Which of 12 crystals that contain boron has an effective hole mass of 0.797 mₑ, within 0.070 mₑ? The candidates are calculated one by one with r2SCAN in VASP. The following table lists the band gap of the candidates, taken from earlier calculations.

```
candidate	structure	band gap (eV)
Rb4B4Se5S7	P1	2.26
Al3B2As3P2	R3m	0.78
NbBO4	I4_1/amd	2.95
RbZn2BCl2O3	R32	4.35
Y2Al3B3N8	Pm	1.77
NaBBr4	Cmcm	4.86
ScB3N4	P-43m	3.32
AlAg2BSe4	I-4	1.79
B2PN	Pmn2_1	0.59
AlB5O	C2/m	0.89
AlBSbP	P3m1	0.87
Sc3Al2BN6	Amm2	1.22
```

For crystals that contain boron, earlier results indicate that the effective hole mass is mostly larger where the band gap is larger. The choice of the next candidate follows this.

The first crystal calculated is NaBBr4, with the result 2.336 mₑ. Since the value is too high, a candidate with a smaller band gap follows, namely AlAg2BSe4 with 1.79 eV. The calculation gives 0.771 mₑ. This crystal is the one looked for, and no further candidates need to be examined.